**Search over share of S replaced by O for a target volume per atom in CaS (rock salt)**

Our aim was to locate the share of S replaced by O at which CaS (rock salt) has a volume per atom of 22.602 Å³, allowing a deviation of 0.400 Å³, and we did this through a series of PBEsol calculations in Quantum ESPRESSO 7.5. Our runs are restricted to 0, 25, 50, 75 and 100 %, which means any answer must come from among these points.

We began at 75 % and obtained 16.118 Å³. Since the value was below the target and one run alone gave no indication of direction, we tried 25 % next and obtained 20.485 Å³. The last two runs, joined by a straight line, point to about 1 %. At 0 %, the nearest setting we could use, the calculation gave 22.324 Å³. This lies within the tolerance, so the search ended here after three runs.

The table below lists all runs described so far, in the order in which they were made.

| share replaced (%) | volume per atom (Å³) |
|---|---|
| 75 | 16.118 |
| 25 | 20.485 |
| 0 | 22.324 |